Choosing among crystals that contain selenium by band gap

The task is to find, among 11 crystals that contain selenium, a crystal whose band gap is 1.558 eV. A deviation of 0.050 eV is allowed. The calculations use r2SCAN+SOC in the unnamed code, one crystal after another. Structure relaxation was done earlier, with HSE06. The table lists the known mean atomic mass of each candidate.

```
candidate	mean atomic mass (u)
InHgPSe (R3m)	106
Mg2Zn2HgSe5 (I-4m2)	77
ScInSe2 (R3m)	79
La2SeNF (C2/m)	78
Mg2Zn3TeSe4 (R3m)	69
ZnCd4Te4Se (I-4m2)	110
ZnGaAgSe3 (Cm)	80
Zn4BeTe2Se3 (Imm2)	76
Mg2Cd3Te3Se2 (Cm)	93
Cd4HgTe4Se (Imm2)	124
ZnInAsSe (R3m)	84
```

Earlier results for crystals that contain selenium show that those with a higher mean atomic mass mostly have a smaller band gap. We use this to choose the next candidate.

We start with InHgPSe. The result is 0.154 eV. Too low. We move to a lower mean atomic mass and choose Zn4BeTe2Se3 (76 u). This gives 1.535 eV. This crystal meets the target of 1.558 eV. We stop after two runs.